This search looks for the pressure that gives IrO2 (rutile) a density of 12.08 g/cm³ ± 0.02 g/cm³. The runs are made with PBEsol in VASP. The available settings are limited to 0, 3, 6, 9 and 12 GPa.

At 0 GPa, the first calculation gives 11.70 g/cm³. So far the value is too low. It is known that pressure raises the density. This points to 6 GPa as the next setting. The result is 11.93 g/cm³. By a straight line through the last two results, the target lies at about 9.9 GPa. The nearest setting available is 9 GPa. There the result is 12.04 g/cm³. The step helped but did not reach the target. A further step to 12 GPa gives 12.15 g/cm³. The settings 9 GPa and 12 GPa are neighbours. The target 12.08 g/cm³ lies between their results. Neither result is within the tolerance. The closest is 9 GPa, with 12.04 g/cm³. A straight line between the two results reaches 12.08 g/cm³ at about 10.1 GPa.